Calculations with r2SCAN in VASP 6.6.1 were used to determine at which strain along [010] under uniaxial stress the density of WMoN2 (Pmma) came to 12.55 g/cm³, within 0.01 g/cm³. Runs could be performed only at 0, +1, +2 and +3 %.

The first run, at +1 %, gave 12.63 g/cm³. The value so far was too high. Since stretching a crystal usually lowers its density, the next run used +3 %, which gave 12.51 g/cm³. A straight line through the last two runs reached the target at about +2.3 %. The nearest available setting was +2 %, which gave 12.57 g/cm³. The target of 12.55 g/cm³ lay between the results for +2 % and +3 %, which were neighbouring settings, but neither result was within the tolerance. The closer of the two was +2 %, with 12.57 g/cm³. A straight line between the two results reached the target at about +2.3 %.